## Finding the pressure that gives LaGa2Ni (Cmmm) the volume per atom we want

Suppose we want the volume per atom of LaGa2Ni (Cmmm) to be 17.965 Å³, give or take 0.100 Å³. What pressure is needed? Calculations with PET-OMAD-S, using UPET 0.3.1, will tell us. Only the following settings are available for the runs: 0, 3, 6 and 12 GPa.

The first run, at 0 GPa, gives 19.143 Å³. With the value currently too high, we can use the fact that pressure lowers the volume per atom. This points us to 6 GPa, which gives 17.986 Å³. That falls within the tolerance, and the search is complete.